You vary the pressure for SiC (wurtzite) until its volume per atom comes to 10.49 Å³ within 0.04 Å³. The calculations run in VASP 6.6.1 with optB88-vdW. For this task, you pick your runs from 0, 5, 10 and 20 GPa and from nothing else.

The first run, at 5 GPa, gives 10.28 Å³. So far the result is too low. We know that pressure lowers the volume per atom. This tells us which side to search, and the next run uses 0 GPa, which gives 10.51 Å³. This lies within the tolerance, so the search stops. The interpolated setting for exactly 10.49 Å³ is about 0.43 GPa.